Finding the share of Ti replaced by Zr that gives TiB2 (P6/mmm) a chosen longitudinal speed of sound

Here the task is to find the share of Ti replaced by Zr that brings the longitudinal speed of sound of TiB2 (P6/mmm) to 9.6 km/s, with a tolerance of 0.1 km/s. The runs are done with PBEsol in Quantum ESPRESSO. The runs I have available cover 0, 33.3, 66.7 and 100 % and nothing in between.

The first run, at 66.7 %, gives 10.1 km/s.

That is too high, and a single run does not tell me which way to go, so I try 0 % next. This gives 11.7 km/s.

From a straight line through the two latest points I estimate about 88 %. So I run at 100 %, the nearest setting available, and find 9.6 km/s.

This is close enough to the target of 9.6 km/s, and the search ends after three runs.